We look for a crystal with an elastic constant C44 of 23.3 GPa, within 2.0 GPa. There are 13 crystals that contain arsenic to choose from. Each candidate is calculated on its own, with LDA in CP2K.

The table below shows the volume per atom for each candidate. These values come from earlier calculations.

| candidate | volume per atom (Å³) |
|---|---|
| AlInSbAs (P3m1) | 27.905 |
| Ca2AsCl (P3m1) | 28.192 |
| RbAsO3 (cubic perovskite) | 11.496 |
| Na3AsS4 (I-43m) | 20.256 |
| In3AsP2 (P3m1) | 25.778 |
| Al2GaSbAs2 (P3m1) | 24.259 |
| AlGa4As5 (I-4) | 22.235 |
| AlIn2As3 (P3m1) | 25.773 |
| Al3AsP2 (P3m1) | 20.752 |
| Ga3AsP2 (P3m1) | 20.517 |
| Al4As3P (P3m1) | 21.722 |
| Al4Bi2SbAs (P-42m) | 27.875 |
| Ga4SbAs3 (P-43m) | 23.582 |

For crystals that contain arsenic, earlier results show that a larger volume per atom mostly goes with a lower elastic constant C44. We use this to pick the next candidate.

We start with Al4As3P. Its elastic constant C44 comes out as 34.9 GPa. Too high. We move to a larger volume per atom and choose Ga4SbAs3, whose volume per atom is 23.582 Å³. The result is 50.3 GPa. For Ga4SbAs3, the value went the wrong way. The rule of thumb does not hold here. The volume per atom is not the only factor. The search goes on. Since the value is above the target, the next candidate has a larger volume per atom: Al4Bi2SbAs at 27.875 Å³, giving 39.5 GPa. The result is too high. Next comes a crystal with a larger volume per atom. We take Ca2AsCl (28.192 Å³) and get 3.3 GPa. This falls short. We try AlInSbAs, with a smaller volume per atom of 27.905 Å³. It gives 23.1 GPa. This is the crystal we were looking for.